Target: a strain normal to the plane of -0.8 % within 0.2 % for Zn6Te2SeS3 (P3m1). Variable: biaxial strain in the (0001) plane. Calculations: Stillinger-Weber, LAMMPS 22 Jul 2025. Runs can be made only at -1.6, -0.8, +0.8 and +1.6 %.

Starting at -0.8 %: 0.8 %.

It is known that a crystal that is stretched in a plane usually gets thinner across it. With the value too high, the search moves to +0.8 %, which gives -0.8 %.

-0.8 % at +0.8 % is within the tolerance. Search finished after two runs.